Calculations with PBE in SIESTA 5.4.2 are used to find the share of Ge replaced by Sn at which the lattice parameter a of SiGe (Cm) comes to 13.918 Å, within 0.050 Å. The available runs cover 0, 33.3, 66.7, 83.3 and 100 % and nothing in between.

At 100 %, the first calculation yields 14.233 Å. An extreme setting was tried first, and the result was too high. The settings on the far side of it do not exist, so the search turns to 83.3 %. This run gives 14.083 Å. Treating the change between the last two runs as linear, we expect the target near 65 %. The run at 66.7 %, the nearest available, gives 13.901 Å. This lies close enough to the target to end the search.